The target is a Debye temperature of 231.04 K, with a tolerance of 5.00 K, and the candidates are 8 crystals of space group Cm that contain phosphorus. Their Debye temperature is calculated one by one with MACE-MPA-0+D3(BJ) in MACE. Earlier calculations provide the mean nearest-neighbour distance of each candidate, and the table below summarises them.

| candidate | mean nearest-neighbour distance (Å) |
|---|---|
| In6SbAs4P | 2.618 |
| Ga5InAs5P | 2.445 |
| Ga2In4Sb3P3 | 2.532 |
| Ga6SbAs2P3 | 2.396 |
| AlIn5P2N4 | 2.147 |
| Zn3In3As2PTe3 | 2.503 |
| In6SbAs2P3 | 2.591 |
| Al6SbAs2P3 | 2.392 |

Earlier results suggest a useful rule for crystals of space group Cm that contain phosphorus: where the mean nearest-neighbour distance is larger, the Debye temperature is mostly lower. The search followed this rule in choosing candidates. As a starting point, Al6SbAs2P3 is calculated, giving a Debye temperature of 407.10 K. This is too high, so a crystal with a larger mean nearest-neighbour distance is tried next: In6SbAs4P, whose mean nearest-neighbour distance is 2.618 Å. It gives 217.07 K. By a linear estimate from the last two runs, the target lies at a mean nearest-neighbour distance of about 2.601 Å. The calculation for the nearest remaining candidate, In6SbAs2P3 with 2.591 Å, gives 230.67 K. Since this lies within the tolerance, the crystal in question is the one sought, and the search stops after three runs.